Target: a c-axis phonon-limited resistivity at 300 K of 12.43 μΩ cm for HfH2 (I4/mmm), within 0.20 μΩ cm. Setting varied: biaxial strain in the (001) plane. Each run is calculated with r2SCAN in the unnamed code. Only the settings -0.8, 0, +0.8 and +1.6 % are supported for runs.

Starting at 0 %, the run returns 13.31 μΩ cm.

Too high, but a single run cannot show which way to move. The second run, at +0.8 %, yields 12.45 μΩ cm.

This value is close enough to the target, and the search stops here.